**Adjusting strain along [0001] under uniaxial stress to reach a target mean nearest-neighbour distance for AlGaIn2As4 (R3m)**

To identify the strain along [0001] under uniaxial stress giving a mean nearest-neighbour distance of 2.4954 Å (tolerance 0.0007 Å) for AlGaIn2As4 (R3m), we performed PBEsol+D3 calculations in SIESTA at several settings. Runs are available at -2.25, -1.5, -0.75 and 0 % and at no other settings.

We began at -0.75 %, which yields 2.5049 Å. The current value is too high. As stretching a crystal usually moves its atoms apart, the appropriate next setting is -1.5 %, and this yields 2.5001 Å. From the last two runs, a linear estimate puts the target at approximately -2.23 %. At -2.25 %, the closest available setting, the value is 2.4954 Å. As this falls within the tolerance, the search stops, having taken three runs in total.